This memo describes a search for the biaxial strain in the (001) plane at which SiGe3Sn2N8 (Pm) has a mean nearest-neighbour distance of 1.8495 Å, with a tolerance of 0.0007 Å. The calculations use PBE in VASP. Only the following settings can be evaluated: -1, 0, +1 and +2 %.

The starting point is 0 %. The result there is 1.8514 Å.

At this stage the result is too high. It is known that stretching a crystal usually moves its atoms apart. The search therefore moves to -1 %, where the value is 1.8478 Å. The search ends without a setting that satisfies the tolerance. Between the adjacent settings -1 % and 0 % the result crosses 1.8495 Å, but neither value is close enough. Of the two, -1 % comes closest with 1.8478 Å. Interpolating linearly, the target would be reached at about -0.5 %.